Screening crystals that contain tantalum by formation energy

Question: which of the 16 crystals that contain tantalum reaches a formation energy of -3.089 eV/atom, within 0.100 eV/atom? It is answered by calculating one candidate at a time with WC in SIESTA 5.4.2.

Given data: the volume per atom of every candidate, taken from earlier calculations.

```
candidate	structure	volume per atom (Å³)
TiTaO4	Cmmm	11.1
K2TaBiO6	Fm-3m	13.8
Zr3Ta5Si8	Pm	15.9
Ta3VO10	Amm2	16.2
TaNb3P4	C2	15.7
TaAl	P4/mmm	16.5
LaScTa2O8	C222	14.8
TaAlRhRu	P4mm	14.5
TaNb3P4	Pmm2	15.7
TaNb3In2Ge4Sb2	I4mm	19.2
TaSbS5	I4mm	32.3
TaReB	Fmmm	12.4
Na2TaNbO6	R-3	11.9
Zr2TaNb2N5	R3m	11.1
Hf2TaC3	I4/mmm	11.8
Ta4GeC3	P-43m	16.0
```

To choose the next candidate, use the trend seen earlier for crystals that contain tantalum: those with a larger volume per atom mostly have a higher formation energy.

1. The search begins with Ta4GeC3, which gives 0.112 eV/atom.
2. To bring the value down, TiTaO4 is taken next, since its volume per atom is smaller (11.1 Å³). The result is -3.129 eV/atom.

Here the crystal meets the target of -3.089 eV/atom, and no further candidates need checking.